Selection of a crystal with a chosen effective electron mass from crystals of four elements

Which of 12 crystals of four elements has an effective electron mass of 0.35 mₑ, within 0.03 mₑ? The effective electron mass is calculated with SCAN in VASP 6.6.1, one candidate at a time. The geometries come from an earlier relaxation with PBEsol. Earlier calculations give the band gap for every candidate. The values are as follows.

```
candidate	band gap (eV)
Zn3AlGaN4 (Cc)	1.101
Al5Sb2As2P (Cm)	1.075
LiSn2BiO6 (R3)	2.417
YSc3In3N7 (R3m)	1.197
ZrHf2Pb3O9 (Amm2)	2.975
LaScCdO4 (I4mm)	1.228
Al2Ga3InN6 (Cm)	2.104
CsRbTeI6 (F-43m)	1.377
KTiBiO4 (P4/nmm)	2.626
Mg2TiGeO6 (R3)	3.710
Zn2SiSnO6 (R3)	2.924
Al2Ga2InSb5 (Imm2)	0.425
```

In earlier results for crystals of four elements, the band gap and the effective electron mass mostly rise together: a larger band gap comes with a larger effective electron mass. The search uses this.

The calculation for Zn2SiSnO6, the first candidate, yields 0.27 mₑ.

This is too low, so a crystal with a larger band gap is next: ZrHf2Pb3O9, with 2.975 eV. It gives 0.34 mₑ.

This crystal is the one sought, and the search ends.